A target electron affinity among films with (010) faces that contain phosphorus

HSE06@PBE calculations in GPAW are run on 10 films with (010) faces that contain phosphorus, one at a time, until one shows an electron affinity of 4.21 eV within 0.03 eV. Before these calculations, the structures were relaxed with PBE. The table lists the band gap of each candidate, taken from earlier calculations.

\begin{tabular}{lrrr}
\hline
candidate & crystal structure & film & band gap (eV) \\
\hline
Al2GaAs2P(010) & Cm & 10.0 Å & 1.582 \\
Al2InP2N(010) & – & 12 Å, N at the surface & 1.071 \\
Al5GaAs4P2(010) & Cm & 12.0 Å & 1.726 \\
Al2Ga2AsP3(010) & Cm & 3.9 Å & 2.807 \\
AlIn3P4(010) & Cm & 4.1 Å & 2.598 \\
AlGa2P3(010) & – & 12 Å, P at the surface & 1.872 \\
AlGa2As2P(010) & Imm2 & 4.0 Å & 2.504 \\
Ga6As5P(010) & Cm & 6.1 Å & 0.966 \\
AlGa2SbPN(010) & – & 7 Å, Sb at the surface & 2.169 \\
Al6As5P(010) & Cm & 12.1 Å & 1.721 \\
\hline
\end{tabular}

Earlier calculations on films with (010) faces that contain phosphorus show band gaps and electron affinities mostly moving in opposite directions: a larger band gap tends to come with a smaller electron affinity. The search relies on this.

The first calculation, for Al5GaAs4P2(010), gives an electron affinity of 4.00 eV. To raise the value, the next choice has a smaller band gap: Al2GaAs2P(010), with 1.582 eV, giving 4.16 eV. This is too low, so the next candidate has a smaller band gap: Al2InP2N(010), at 1.071 eV. It gives 4.17 eV. The result lies below the target. A crystal with a smaller band gap comes next, Ga6As5P(010) (0.966 eV), and gives 4.50 eV. No untried candidate has a band gap between 0.966 eV and 1.071 eV, which is where the results and the search rule place the wanted crystal. The search therefore stops here. Of all results, the one for Al2InP2N(010) came closest, with 4.17 eV.